**Screening crystals that contain indium for a given bulk modulus**

Using PET-MAD-S 1.6 in UPET, we calculate the bulk modulus of 10 crystals that contain indium one by one until a value of 50.6 GPa, within 5.0 GPa, is found.

Earlier calculations give the mean nearest-neighbour distance for every candidate, as listed in the following table.

```
candidate            mean nearest-neighbour distance (Å)
ScAl2InN4 (Pm)                                     1.943
La4MgIn3Ag8 (Pm-3m)                                3.110
Zr3HfIn4N8 (I4mm)                                  2.283
In3BN4 (P-43m)                                     1.827
InCuSn (I4/mmm)                                    2.810
In4Cu (Ccce)                                       2.711
Al2In4SbAs3P2 (P1)                                 2.494
Y2ScInN4 (P2/m)                                    2.342
Ga2In2BiSbP2 (P3m1)                                2.582
Al5GaIn2As5N3 (Pm)                                 2.130
```

Earlier results for crystals that contain indium link a larger mean nearest-neighbour distance to a lower bulk modulus in most cases, and the candidates are chosen accordingly.

We start with ScAl2InN4, which gives 169.0 GPa. The value is too high. We therefore turn to Ga2In2BiSbP2, whose mean nearest-neighbour distance is larger at 2.582 Å, and obtain 47.5 GPa. It is the crystal that was looked for, and the search ends here.